## Adjusting the share of Cd replaced by Mg to reach a target band gap in Cd4TeSeS2 (Pm)

The task was to determine the share of Cd replaced by Mg that brings the band gap of Cd4TeSeS2 (Pm) to 0.88 eV within 0.07 eV. I used PW91 in GPAW for this. Before these calculations, the structures were relaxed with PBEsol. Runs are possible only at the following settings: 0, 12.5, 50, 87.5 and 100 %.

The calculation at 12.5 %, the first of the series, gave 0.39 eV.

This value is too low. As one run does not show which way to go, I tried 87.5 % next, which gave 1.56 eV.

Drawing a straight line through the last two results, one arrives at about 44 %. The closest setting available is 50 %, and it gave 0.89 eV.

As this is within the tolerance, no further runs were needed. The search took three runs in total.